### Crystals of space group Pmm2 that contain nitrogen: search for a crystal with the required formation energy

Which of 12 crystals of space group Pmm2 that contain nitrogen has a formation energy of -0.7749 eV/atom, within 0.0500 eV/atom? Candidates were calculated one at a time using r2SCAN in the unnamed code. Previously calculated volumes per atom of the candidates are listed below.

| candidate | volume per atom (Å³) |
|---|---|
| Ta2WMoN4 | 10.449 |
| Nb3VN4 | 10.157 |
| TaWMo2N4 | 10.284 |
| AlGaAsN | 16.040 |
| TiNb3N4 | 10.373 |
| AlGaSbN | 18.515 |
| AlBPN | 11.150 |
| AlGaPN | 15.124 |
| WMoSiN | 12.767 |
| VMoN2 | 9.301 |
| AlGaBiN | 19.498 |
| Al2GaInN4 | 11.798 |

Earlier results for crystals of space group Pmm2 that contain nitrogen showed that those with a larger volume per atom mostly had a higher formation energy. This trend was used to choose the next candidate.

Run one was done for AlGaPN and gave -0.6047 eV/atom.

To bring the value down, a smaller volume per atom was needed. WMoSiN, at 12.767 Å³, was calculated and returned -0.1211 eV/atom.

WMoSiN did not follow the rule of thumb: its result moved away from the target. The volume per atom alone was therefore not decisive, and further candidates were calculated. With the result too high, the search moved to a smaller volume per atom: Nb3VN4 (10.157 Å³), which gave -1.2670 eV/atom.

By linear estimate, the target corresponded to a volume per atom of about 11.278 Å³. AlBPN was the closest remaining match at 11.150 Å³ and gave -0.3933 eV/atom.

A straight line through the last two results put the target at a volume per atom of about 10.716 Å³. Of the remaining candidates, Ta2WMoN4 came nearest (10.449 Å³) and gave -0.8017 eV/atom.

This crystal fulfilled the target, -0.7749 eV/atom, and the search ended after five runs.